Which of these 11 films with (10-11) faces has a density of states near the Fermi level of 0.925 states/eV per atom, within 0.050 states/eV per atom? I calculated the density of states near the Fermi level one candidate at a time with PBEsol in the unnamed code.

Here is the mean nearest-neighbour distance for each candidate, taken from earlier calculations.

```
candidate          crystal structure                     film  mean nearest-neighbour distance (Å)
ThAg2(10-11)                  P6/mmm                   10.3 Å                               2.8808
Ag2Pd7(10-11)                      –  11 Å, Ag at the surface                               2.6916
ThCu2(10-11)                       –  10 Å, Cu at the surface                               2.6138
AlGa8Ni6(10-11)                  R-3                   11.1 Å                               2.3726
Ba2Sr6Eu(10-11)                    –  10 Å, Eu at the surface                               3.9742
NbCo6Ge6(10-11)               P6/mmm                   11.2 Å                               2.3817
Ag4Au2Pd21(10-11)                  –  11 Å, Au at the surface                               2.6942
Pt4Os(10-11)                    R-3m                    7.1 Å                               2.6283
Ta6Al7(10-11)                      –  13 Å, Al at the surface                               2.6292
Zr2TaB6(10-11)                     –  13 Å, Ta at the surface                               2.0102
Ni(10-11)                       R-3m                   10.5 Å                               2.4121
```

Among films with (10-11) faces, a larger mean nearest-neighbour distance has mostly gone with a higher density of states near the Fermi level in earlier results, so the search uses that as a guide.

I started with Ni(10-11), which gives a density of states near the Fermi level of 1.808 states/eV per atom.

That's too high, so next is a crystal with a smaller mean nearest-neighbour distance: Zr2TaB6(10-11), at 2.0102 Å. It gives 0.165 states/eV per atom.

The last two results, joined by a straight line, point to a mean nearest-neighbour distance of about 2.1961 Å. Among the candidates left, AlGa8Ni6(10-11) is nearest, with 2.3726 Å, and gives 0.432 states/eV per atom.

The result is below the target, so the next candidate should have a larger mean nearest-neighbour distance. NbCo6Ge6(10-11) has 2.3817 Å and comes out at 0.729 states/eV per atom.

Nothing found after four runs. The goal was 0.925 states/eV per atom, and the results point to a mean nearest-neighbour distance somewhere between 2.3817 Å and 2.4121 Å. No candidate left to try sits in that range. The nearest value came from NbCo6Ge6(10-11), with 0.729 states/eV per atom.